## MgAl (R-3m): reaching a set density by adjusting share of Al replaced by In

I am looking for the share of Al replaced by In at which the density of MgAl (R-3m) comes to 3.0 g/cm³ (within 0.1 g/cm³), using PBEsol in the unnamed code. I can only run calculations at the following settings: 0, 25, 50, 75 and 100 %.

I started at 50 %, which gives 3.7 g/cm³. The value is above the target, and with a single point I cannot tell which way to move. I tried 75 % next and got 4.4 g/cm³.

From a straight line through the two most recent points, the target should be near 25 %. Running at 25 %, the closest available setting, gives 3.0 g/cm³. Since this is within the tolerance, no further runs were needed.